This search goes through 16 crystals of space group P3m1 that contain sulfur, calculating the effective electron mass of each in turn with PBE+D3(BJ) in VASP, until one reaches 0.66 mₑ within 0.02 mₑ.

Earlier calculations give the minimum direct gap of each candidate:

\begin{tabular}{lr}
\hline
candidate & minimum direct gap (eV) \\
\hline
Ga3In5Se6S2 & 0.5 \\
ZnCdSeS & 0.6 \\
WMo3TeS7 & 1.2 \\
Zr4SeS7 & 1.0 \\
Al8Te4Se3S & 1.1 \\
HfSn2SeS5 & 1.2 \\
Ga2In6Se5S3 & 0.5 \\
ZrSn2Se5S & 0.8 \\
Cd8Se3S5 & 0.6 \\
W3MoSe2S6 & 1.1 \\
MgHgS2 & 0.8 \\
Sn5Se9S & 0.8 \\
Hf5SeS9 & 1.3 \\
ZrSnSe3S & 0.9 \\
ZrSn2Se2S4 & 1.1 \\
Al3Ga5S8 & 2.0 \\
\hline
\end{tabular}

Earlier results for crystals of space group P3m1 that contain sulfur show that those with a larger minimum direct gap mostly have a larger effective electron mass. This guides the choice.

First up: Sn5Se9S, with an effective electron mass of 0.27 mₑ.

Too low. Turning to a larger minimum direct gap, the next candidate is Hf5SeS9 (1.3 eV), which gives 0.54 mₑ.

Since the result falls short of the target, Al3Ga5S8 follows, with a larger minimum direct gap of 2.0 eV, and yields 0.67 mₑ.

That matches the target of 0.66 mₑ, so this is the crystal the search was looking for. Total: three runs.